The aim of this part is to find the strain along [010] under uniaxial stress at which the uniaxial stress of PbTeO3 (P2_1/m) reaches −1.28 GPa, to within 0.10 GPa, using PBEsol calculations in VASP 6.6.1. Only the settings -2, -1, +1 and +2 % were available for the runs.

The first run, at −1 %, gives −0.61 GPa. Physics gives a clear hint here: more stretching needs more tensile stress. With the value too high, the next setting to try was −2 %, and it produced −1.26 GPa. That is within the tolerance, so this run concluded the search.